Calculations with r2SCAN+rVV10 in VASP were used to find the biaxial strain in the (0001) plane at which the mean nearest-neighbour distance of HfSe2 (CdI2 type) came to 2.6718 Å, to within 0.0010 Å. Runs were available for -1.5, -0.75, 0, +0.75 and +1.5 %, and only for these.

The first run, at 0 %, gave 2.6657 Å.

+1.5 % was run next and gave 2.6780 Å. It lay on the side indicated by physics, since stretching a crystal usually moves its atoms apart and the value so far had been too low.

From the last two runs, a linear estimate placed the target near +0.74 %. Since +0.75 % was the closest available setting, it was used, giving 2.6719 Å.

This was within the tolerance, and the search ended after three runs.